### The band gap across crystals that contain magnesium and the search for a target value

We search 14 crystals that contain magnesium for a band gap of 1.0 eV. The tolerance is 0.1 eV. Candidates are calculated one at a time with r2SCAN in GPAW. Previous calculations already give one property for each candidate. That property is the mean nearest-neighbour distance. The table shows it.

| candidate | structure | mean nearest-neighbour distance (Å) |
|---|---|---|
| MgZnSi | half-Heusler | 2.6238 |
| MgZnCdHgSe4 | Pm | 2.5330 |
| MgCdHgTe3 | Imm2 | 2.8159 |
| Na2Mg2SbP | Cm | 2.7168 |
| CsMgBiH6 | P3m1 | 1.9412 |
| MgIn | CsCl type | 3.0914 |
| MgSiO3 | R-3 | 1.8149 |
| MgZn2Se3 | Imm2 | 2.4671 |
| MgAu | CsCl type | 2.8390 |
| Mg2ZrPbO6 | Fm-3m | 2.2102 |
| MgZn2Se2S | P3m1 | 2.6099 |
| Mg5ZnO6 | P4/mmm | 2.1030 |
| MgZn3Se4 | P-4m2 | 2.4687 |
| MgCdPb2O4 | P4mm | 2.1742 |

Earlier results on crystals that contain magnesium help here. Where the mean nearest-neighbour distance is larger, the band gap is mostly smaller. The next candidate is chosen on this basis. We calculate MgAu first. Its band gap is 0.0 eV. Below the target, so we move to a smaller mean nearest-neighbour distance. MgZnSi (2.6238 Å) yields 0.0 eV. We are below the target. We pick a crystal with a smaller mean nearest-neighbour distance. That is MgZn3Se4, with 2.4687 Å, and it gives 2.2 eV. The linear estimate from the last two results is a mean nearest-neighbour distance of about 2.5533 Å. Among the remaining candidates, MgZnCdHgSe4 is nearest, with 2.5330 Å. The result is 1.1 eV. This is the crystal we were looking for. Its result matches the target, 1.0 eV.